The target was a mean nearest-neighbour distance of 2.19 Å, within 0.04 Å. The candidates were 13 crystals of three elements. I calculated one at a time, with PBE in SIESTA.

For guidance I used the mean atomic mass, which is known for all of them:

```
candidate                 mean atomic mass (u)
InCd2N (Cmcm)                             88.4
Sc3In2N5 (C2/m)                           43.5
CdGeN2 (P3m1)                             53.3
KNiF3 (cubic perovskite)                  31.0
TiMoN (I-4m2)                             52.6
InPbI3 (Cmcm)                            140.5
NiCuPt (P3m1)                            105.8
MnCuO2 (C2/m)                             37.6
TaBiO4 (P-4m2)                            75.7
CuScO2 (R-3m)                             35.1
Mg3HgTe4 (R3m)                            98.0
Sc3Te3N (P-62m)                           76.0
SrPd2Sb2 (P4/nmm)                        108.8
```

Earlier results for crystals of three elements show that those with a higher mean atomic mass mostly have a larger mean nearest-neighbour distance. I used that to pick the next candidate.

I started with CuScO2, which gave 1.92 Å. That falls short. A crystal with a higher mean atomic mass should help, so I ran CdGeN2, whose mean atomic mass is 53.3 u. It gave 1.96 Å. The value was too low, so the next candidate needed a higher mean atomic mass. TaBiO4 has 75.7 u. Its result was 2.16 Å. This one fits, so I stopped here.